# Search over pressure for a target volume per atom of LiAlSi (half-Heusler)

This search looks for the pressure at which LiAlSi (half-Heusler) reaches a volume per atom of 16.215 Å³, within 0.100 Å³. I ran the calculations with r2SCAN in GPAW 26.7.0. Only the settings 0, 2.5, 5, 7.5 and 10 GPa are open to me for calculations.

I started at 7.5 GPa and obtained 15.798 Å³. The value so far is too low. Since pressure lowers the volume per atom, I moved to 5 GPa, which gave 16.237 Å³. The result lies within the tolerance of the target, so no further runs are needed. Interpolating between the runs, exactly 16.215 Å³ would be reached at about 5.13 GPa.